Finding the pressure at which AuCl3 (P2_1/c) reaches a target band gap

At what pressure does AuCl3 (P2_1/c) reach a band gap of 3.33 eV, within 0.02 eV? Calculations with evGW0@r2SCAN in VASP can answer that, as follows. The atomic positions and cell shapes were taken from a prior r2SCAN+D3(BJ) relaxation. Of all the settings one might want, only 0, 0.5, 1, 1.5 and 2 GPa can actually be computed.

At 0 GPa the result is 3.54 eV.

The first run used a setting at one end of the range, and its value came out too high. That leaves only the settings on one side, so the next run uses 0.5 GPa. It gives 3.41 eV.

Fitting a straight line to the last two runs gives roughly 0.81 GPa. Taking the nearest available setting, 1 GPa, the result is 3.32 eV.

That is within tolerance of the target, so the search stops here.